The question is which of 11 crystals that contain caesium has an electronic permittivity equal to 3.173 to within 0.080. Candidates are calculated one after another with PBE, using Quantum ESPRESSO.

The candidates and their minimum direct gap, as obtained in earlier calculations:

```
candidate      structure  minimum direct gap (eV)
CsK3Cl4            Pm-3m                      4.6
CsRbF2            P4/mmm                      5.2
Cs2AgSbCl6         Fm-3m                      2.4
Cs2AgAsCl6         Fm-3m                      2.3
Cs2BrF            P4/mmm                      4.4
Cs2GeCl6           Fm-3m                      2.2
Cs2PdCl6           Fm-3m                      1.4
Cs2Te       antifluorite                      2.2
CsKTeCl6           F-43m                      2.8
Cs2AgBiCl6         Fm-3m                      2.8
Cs3BrCl2           P-3m1                      4.7
```

Earlier results for crystals that contain caesium show that those with a larger minimum direct gap mostly have a lower electronic permittivity. This guides the choice of candidates.

1. Starting with Cs2AgSbCl6, the calculation yields an electronic permittivity of 4.323.
2. Above target. Selecting a larger minimum direct gap: Cs2BrF, minimum direct gap 4.4 eV, result 2.795.
3. Since the value falls short of the target, the search moves to a smaller minimum direct gap. CsKTeCl6, at 2.8 eV, gives 3.098.

The search is complete: the crystal sought has been identified after three runs.